The task is to find the strain along [001] under uniaxial stress that gives SnSe2O6 (Pa-3) a transverse strain of 0.3 %. The result may differ from the target by 0.1 %. Each run uses PET-MAD-S 1.6 in UPET. The only settings that can be computed are -1.5, -0.75, +0.75 and +1.5 %.

The first setting tried is +0.75 %. The calculation gives -0.3 %.

The last value was too low. It is known that a crystal that is stretched in one direction usually shrinks across it. We therefore try -0.75 %. With this setting the result is 0.3 %.

This is within the tolerance of the target. The search stops here.